## Finding a wanted phonon-limited resistivity at 300 K among crystals of three elements

Among 14 crystals of three elements, I look for one with a phonon-limited resistivity at 300 K of 35.8 μΩ cm, allowing 1.0 μΩ cm either way. Each candidate is calculated separately with PBEsol in the unnamed code. From earlier calculations I already know the Drude plasma energy of each candidate:

```
candidate  structure  Drude plasma energy (eV)
Sr3MgO         Pm-3m                       2.9
ZrTiN2         P-6m2                       4.4
LuRh3B         Pm-3m                       3.8
ZrTiN2        P4/mmm                       7.8
InAu2Pd       P4/mmm                       6.5
TaWMo2          P2/m                       7.0
TaAl2Cu       P4/mmm                       5.0
ZrTiN2           R3m                       4.2
Al2CuPt         P3m1                       6.4
TiTaMo2         Cmm2                       6.1
ZrCu2Si2      I4/mmm                       3.1
WMoC          I4_1md                       4.8
NbAlC2          R-3m                       4.9
In2Ni2Au        P3m1                       5.6
```

Earlier results for crystals of three elements show that those with a higher Drude plasma energy mostly have a lower phonon-limited resistivity at 300 K. I use this to guide my choice.

My first calculation is for Al2CuPt, and it gives 8.4 μΩ cm.

Since the value is too low, I choose a crystal with a lower Drude plasma energy, namely Sr3MgO at 2.9 eV. Its result is 40.0 μΩ cm.

A straight line through the last two results puts the target at a Drude plasma energy of about 3.4 eV. Of the crystals left, ZrCu2Si2 comes nearest, with 3.1 eV, and it gives 22.8 μΩ cm.

If the results so far and the search rule are right, the wanted crystal has a Drude plasma energy between 2.9 eV and 3.1 eV. I find no untried candidate in that range, so I end the search here. The closest I got was Sr3MgO, at 40.0 μΩ cm, against a target of 35.8 μΩ cm.